Determination of the biaxial strain in the (0001) plane at which GeC (R-3m) attains a prescribed mean nearest-neighbour distance

It is asked at which biaxial strain in the (0001) plane the mean nearest-neighbour distance of GeC (R-3m) reaches 1.8171 Å, within 0.0020 Å. The question is answered by calculations with MACE-MPA-0 in MACE 0.3.16. The settings open to calculation are restricted to -2.4, -1.2, 0, +1.2 and +2.4 %.

At 0 %, the first run yields 1.7979 Å.

Because the current result is too low and stretching a crystal usually moves its atoms apart, the search proceeds to +1.2 %. The value found there is 1.8069 Å.

From a straight line through the two most recent results, the target is expected at about +2.6 %. At +2.4 %, the closest setting available, 1.8158 Å is obtained.

The deviation from the target of 1.8171 Å is within the tolerance, so the search stops here, after three runs in all.